For Pb3O4 (Pbam), which biaxial strain in the (100) plane brings the maximum zone-centre phonon frequency without LO shift to 483.62 cm⁻¹, give or take 1.00 cm⁻¹? We find out by running PBEsol in the unnamed plane-wave code. Calculations can be done at -1.5, -0.75, 0, +0.75 and +1.5 % and at no other settings.

A first run at 0 % comes out at 494.49 cm⁻¹. This lies above the target. To see which way the value moves, we run at +0.75 % as well and get 489.18 cm⁻¹. Drawing a straight line through the last two results, we expect the target at about +1.54 %. At +1.5 %, the nearest setting we can use, the result is 483.93 cm⁻¹. This lands close enough to 483.62 cm⁻¹, and we stop.